### Search over pressure for a target minimum optical phonon frequency of LiCu2Si (Heusler)

For LiCu2Si (Heusler), I searched for the pressure that brings the minimum optical phonon frequency to 146 cm⁻¹ ± 3 cm⁻¹. All runs used PET-OMAD-S in UPET. The available settings are limited to 0, 5, 10, 15 and 20 GPa, and I have no runs at any other value.

Starting point: 10 GPa, result 162 cm⁻¹.
With the value too high and only one run done, I chose 15 GPa as a probe. It gave 175 cm⁻¹.
From a straight line through the last two runs I expected the target near 3.8 GPa. The run at 5 GPa, the nearest setting, gave 147 cm⁻¹.
The result lies within the tolerance of the target, so no further runs are needed.